For LaTaO4 (Cmc2_1), the question is which strain along [100] under uniaxial stress gives a minimum direct gap of 3.366 eV, with a tolerance of 0.030 eV. The runs use vdW-DF3-opt2 in Quantum ESPRESSO 7.5. The calculations start from structures that had already been relaxed with r2SCAN. Calculations are available only at -3, -1.5, 0, +1.5 and +3 %.

The search begins at -1.5 %, which gives 3.676 eV.

As the value exceeds the target and the direction is not yet known, the next run is at +1.5 %. It gives 3.353 eV.

The result is within the tolerance, and with that the search is complete after two runs.